# Matching a wanted maximum gap near the Fermi level within magnesium-doped crystals

Among 12 magnesium-doped crystals, we look for one whose maximum gap near the Fermi level equals 2.2 eV, within 0.1 eV, calculating one candidate after another with r2SCAN in the unnamed code.

Earlier calculations give the distance to the site's neighbours of each candidate, as listed below.

```
candidate,crystal structure,defect,mean distance to neighbours (Å)
CdS,wurtzite,"Mg-doped, cell of 36 atoms",2.461
Al7GaAs8,P-4m2,"Mg-doped, cell of 32 atoms",2.564
GaN,zinc blende,"Mg-doped, cell of 32 atoms",2.039
InB3Sb2P2,R3m,"Mg-doped, cell of 32 atoms",2.395
Si3Ge,P3m1,"Mg-doped, cell of 36 atoms",2.577
Zn2Cd3S5,Cm,"Mg-doped, cell of 30 atoms",2.444
InSb,zinc blende,"Mg-doped, cell of 32 atoms",2.799
Al2InSb3,Cm,"Mg-doped, cell of 24 atoms",2.776
Na3AgO2,Ibam,"Mg-doped, cell of 24 atoms",2.075
LiCr3O8,Pnnm,"Mg-doped, cell of 48 atoms",2.076
Al2GaInN4,Cm,"Mg-doped, cell of 32 atoms",2.060
NaSrIn3P4,P-43m,"Mg-doped, cell of 36 atoms",2.477
```

Earlier results for magnesium-doped crystals show that those with a larger distance to the site's neighbours mostly have a smaller maximum gap near the Fermi level. This guides the choice of the next candidate.

A calculation on Mg-doped InB3Sb2P2 opens the search and returns 0.3 eV. Too low, so we turn to Mg-doped Al2GaInN4, whose distance to the site's neighbours of 2.060 Å is smaller. It gives 2.3 eV. This crystal matches the target of 2.2 eV, so no further candidate is needed.